Search over biaxial strain in the (100) plane for a target mean nearest-neighbour distance in W4Mo (Fmmm)

For W4Mo (Fmmm), we searched for the biaxial strain in the (100) plane at which the mean nearest-neighbour distance equals 2.7229 Å to within 0.0008 Å, using EAM as implemented in LAMMPS 22 Jul 2025. Only the settings -1.5, -1, -0.5 and 0 % are accessible in these calculations.

At 0 %, the first calculation yields 2.7387 Å. Our value is too high. We know that stretching a crystal usually moves its atoms apart, so the next setting to try is −1 %, and it yields 2.7282 Å. Fitting a straight line to the last two points gives an estimate of about −1.50 %. The next run is at the nearest available setting, −1.5 %, and gives 2.7232 Å. This is within the tolerance, so the search is complete.

The following table gives the complete list of runs, kept in the order in which they were done.

| strain (%) | mean nearest-neighbour distance (Å) |
|---|---|
| 0 | 2.7387 |
| −1 | 2.7282 |
| −1.5 | 2.7232 |